For Fe4Si3Ge (R3), the question is which biaxial strain in the (0001) plane gives a mean nearest-neighbour distance of 2.2823 Å within 0.0010 Å. Each run is a PBE calculation in VASP. The answer is limited to the computed settings, which are -2, -1, 0, +1 and +2 %.

The first run, at -1 %, gives 2.2931 Å. The current result is too high, and stretching a crystal usually moves its atoms apart. The search therefore moves to -2 %. This gives 2.2828 Å. The result lies within the tolerance, and the search stops here.